A search of crystals that contain tin for a given minimum direct gap

Target: a minimum direct gap of 0.77 eV, within 0.10 eV, among 12 crystals that contain tin. Method: r2SCAN in VASP, one candidate per run. Structural relaxation was not part of these runs. It had been done before, with PBEsol.

The mean atomic mass of each candidate is already known and is listed below.

```
candidate           mean atomic mass (u)
Zr2SnO6 (C2)                          44
SrCaSn2O6 (Fm-3m)                     46
Mg2SiSnN4 (I-4)                       31
SiSn (P3m1)                           73
SiSn6O8 (P6_3mc)                      58
LiInSn2O6 (Pmm2)                      46
CsRbSnI5Br (Imm2)                    117
BaTi2SnO6 (P4/mmm)                    45
Si3Sn3N8 (P-6)                        39
Si3SnO8 (Cmmm)                        28
GeSn5N8 (F-43m)                       56
Sn3N4 (P6_3)                          59
```

Earlier results for crystals that contain tin show that those with a higher mean atomic mass mostly have a smaller minimum direct gap. This guides the choice of the next candidate.

The first candidate is SrCaSn2O6, with a minimum direct gap of 2.37 eV. Since the value is too high, the next crystal should have a higher mean atomic mass. The choice is SiSn, at 73 u, and it yields 0.76 eV. With this the search is complete. This crystal meets the target of 0.77 eV within the tolerance.